This memo sets out a search for the biaxial strain in the (110) plane giving KLaZrSnO6 (I-4) an in-plane stress of -5.8 GPa within 0.8 GPa, using r2SCAN calculations in VASP 6.6.1. For this study, calculations are possible at -2, -1, +1 and +2 % and at no other setting.

We began at +2 %, which gives 6.4 GPa.
Because more stretching needs more tensile stress, a value that is too high points towards -1 %. That setting is run next and yields -3.7 GPa.
A straight line through the last two runs suggests -1.6 %. The nearest setting that can be used is -2 %, giving -7.7 GPa.
No setting meets the tolerance. The target of -5.8 GPa lies between the results for -2 % and -1 %, which are neighbouring settings, but neither is close enough. The nearer is -2 %, at -7.7 GPa. A straight line between the two results reaches the target at about -1.5 %.